Searching among crystals that contain zinc for a given transverse speed of sound

Task: among 9 crystals that contain zinc, find one with a transverse speed of sound of 4.0 km/s ± 0.1 km/s. Each candidate is calculated separately with PBEsol in the unnamed code.

The table gives the known mean atomic mass of every candidate.

| candidate | mean atomic mass (u) |
|---|---|
| Mg3Zn3Se2S4 (P3m1) | 46.3 |
| ZnCd5Se3S3 (P3m1) | 80.0 |
| ZnCdC2N4 (R-3m) | 32.2 |
| ScZn2Al2InO8 (C2/m) | 33.7 |
| Y3Zn2Cu (P4/mmm) | 76.8 |
| Mg2Zn2SeS3 (P3m1) | 44.3 |
| ZnSiN2 (R3m) | 30.4 |
| HfZnCu2Se4 (I-4) | 85.9 |
| TiZnN2 (P3m1) | 35.3 |

Guide for the choice: in earlier results for crystals that contain zinc, the transverse speed of sound was mostly lower where the mean atomic mass was higher.

First run: Mg2Zn2SeS3, giving 2.6 km/s. The value falls short of the target, so the next candidate has a lower mean atomic mass. ZnSiN2, at 30.4 u, gives 4.4 km/s. The linear estimate is a mean atomic mass of about 33.5 u. Of the remaining candidates, ScZn2Al2InO8 comes closest with 33.7 u, and it gives 4.0 km/s. That is the crystal sought. Search complete after three runs.